The question is at which biaxial strain in the (0001) plane the volume per atom of ZnSe (wurtzite) reaches 22.88 Å³, within 0.03 Å³. We answer it with PBEsol calculations in VASP 6.6.1. For this question, the choice is limited to -0.75, 0, +0.75 and +1.5 %, since those are the only settings at which runs are possible.

We start at 0 %. This gives 22.42 Å³.

The current value is too low, and stretching a crystal usually gives it more volume. This points to +0.75 % as the next setting. The run gives 22.66 Å³.

From a linear estimate through the last two points, the target should be reached at roughly +1.44 %. Running at the nearest setting, +1.5 %, gives 22.89 Å³.

The target is met at +1.5 %, with 22.89 Å³.

Below is the complete list of runs, kept in the order in which they were done.

```
strain (%)  volume per atom (Å³)
0                          22.42
0.75                       22.66
1.5                        22.89
```